# Finding the pressure that gives TaSe2 (R3m) its target mean nearest-neighbour distance

At which pressure does the mean nearest-neighbour distance of TaSe2 (R3m) come to 2.564 Å, within 0.002 Å? We answer this with r2SCAN+D3(BJ) runs in the unnamed plane-wave code. The only settings we can calculate are 0, 2, 4, 6 and 8 GPa.

We start at 0 GPa and get 2.591 Å.
The current value is too high. Because pressure usually brings the atoms closer together, the search continues with 2 GPa and gets 2.581 Å.
Drawing a straight line through the last two points puts the target near 5.4 GPa. At 6 GPa, the nearest option, we obtain 2.563 Å.
The result falls within the tolerance, and the search ends.